### How to find the biaxial strain in the (110) plane that gives BaTiO3 (P4mm) a wanted minimum direct gap

Here we search for the biaxial strain in the (110) plane that gives BaTiO3 (P4mm) a minimum direct gap of 2.01 eV, with a tolerance of 0.01 eV, by running PBEsol calculations in FLEUR. The geometry of each crystal comes from an earlier relaxation with r2SCAN, a separate method. Runs are available at -2.4, -1.6, -0.8 and 0 % and at no other settings.

Starting at 0 %, the calculation returns 2.28 eV. The value from the first run, made at the end of the range, is too high. The remaining settings all lie on one side, so -0.8 % comes next. It yields 2.20 eV. From a linear estimate through the last two runs we get about -2.70 %, so we run at the nearest available setting, -2.4 %. It gives 2.01 eV. This is within the tolerance of the target, so the search ends here after three runs.